### A screen of crystals of two elements for a given longitudinal speed of sound

This record asks which of 12 crystals of two elements has a longitudinal speed of sound of 8.72 km/s, to within 0.20 km/s. The longitudinal speed of sound is calculated for one candidate at a time with BLYP in VASP.

The mean atomic mass of each candidate is already known and is listed below.

| candidate | structure | mean atomic mass (u) |
|---|---|---|
| MoB2 | P6/mmm | 39.19 |
| WB2 | P6/mmm | 68.49 |
| BP | wurtzite | 20.89 |
| TiAl | P4/mmm | 37.42 |
| AlP | wurtzite | 28.98 |
| InP | wurtzite | 72.90 |
| YB6 | Pm-3m | 21.97 |
| LaB6 | Pm-3m | 29.11 |
| YSe | rock salt | 83.94 |
| YSe | zinc blende | 83.94 |
| AlSb | wurtzite | 74.37 |
| GaP | wurtzite | 50.35 |

Among crystals of two elements, a higher mean atomic mass has mostly gone with a lower longitudinal speed of sound in earlier results. The search used this as a guide.

The search begins with GaP, whose longitudinal speed of sound comes out at 5.84 km/s.

The value is below the target, so BP is chosen for its lower mean atomic mass of 20.89 u. Its result is 11.24 km/s.

Draw a straight line through the last two results. It reaches the target near a mean atomic mass of 34.64 u. The closest remaining candidate is TiAl (37.42 u), and it gives 7.00 km/s.

On a linear estimate the target corresponds to a mean atomic mass of about 30.71 u. Among those left, LaB6 lies closest with 29.11 u. Its result is 8.49 km/s.

Taking the last two results as points on a straight line places the target at a mean atomic mass near 27.83 u. With 28.98 u, AlP is the nearest remaining candidate. It gives 7.92 km/s.

AlP did not follow the expected tendency and moved away from the target, so mean atomic mass is only a partial guide. Further candidates follow. To bring the value up, a candidate with a lower mean atomic mass is needed. YB6, whose mean atomic mass is 21.97 u, gives 8.58 km/s.

This crystal meets the target within the tolerance, and the search finished after six runs.